Among 15 crystals of space group Pm that contain phosphorus, I want one whose maximum zone-centre phonon frequency without LO shift is 290 cm⁻¹, within 20 cm⁻¹. I run PET-OMat-S in UPET 0.3.1, one candidate after another.

Each candidate's bulk modulus, taken from earlier calculations, is shown below.

```
candidate,bulk modulus (GPa)
Al3BP2N2,134.3
AlIn7Sb2P6,51.8
AlIn2PN2,98.0
Al2Ga4Sb3P3,56.8
Al8As5P3,72.3
Al4B4P3N5,160.2
MnRhB2P2,189.7
Al6As5P,69.9
In3BP4,67.3
MnNiB2P2,153.3
In2B2AsP3,63.2
FeMoPbP,89.5
In4SbAsP2,47.1
Al2Ga2PN3,134.1
AlGa5As5P,63.5
```

My choice follows earlier results for crystals of space group Pm that contain phosphorus, in which the maximum zone-centre phonon frequency without LO shift is mostly higher where the bulk modulus is higher. The first calculation, for MnNiB2P2, gives 697 cm⁻¹. The result is above the target, so the next pick has a lower bulk modulus. That is In2B2AsP3, with 63.2 GPa, and it gives 654 cm⁻¹. Too high. Moving to a lower bulk modulus, the next choice is In4SbAsP2 (47.1 GPa), which yields 283 cm⁻¹. This crystal fits, which ends the search.